### Selection of a crystal with a given maximum zone-centre phonon frequency without LO shift from crystals of space group R3

For 10 crystals of space group R3, the maximum zone-centre phonon frequency without LO shift is computed one by one with PBEsol using Quantum ESPRESSO 7.5, until a value of 673.8 cm⁻¹ within 20.0 cm⁻¹ is found.

The bulk modulus of each candidate is known from earlier calculations and is listed in the following table.

```
candidate	bulk modulus (GPa)
MgZnSn2O6	156.6
ScAl5N6	186.3
Co3PtSi4	235.9
Ru4Si3Ge	220.9
Al5GaN6	201.4
Zr3Si3N8	158.8
ScAl2InO6	187.2
Hf3Si3N8	161.7
Al3InO6	214.7
Al2GaInO6	211.8
```

The choice is guided by earlier results for crystals of space group R3, in which the maximum zone-centre phonon frequency without LO shift is mostly lower where the bulk modulus is higher. The search is begun with Hf3Si3N8, for which 902.4 cm⁻¹ is obtained. The value exceeds the target. Next, Al5GaN6 is chosen for its higher bulk modulus (201.4 GPa), and 718.2 cm⁻¹ is obtained. By a straight line through the last two points, the target lies near a bulk modulus of 211.0 GPa. Al2GaInO6, with 211.8 GPa, comes closest and gives 685.3 cm⁻¹. The target, 673.8 cm⁻¹, is met by this crystal, which is therefore the one sought.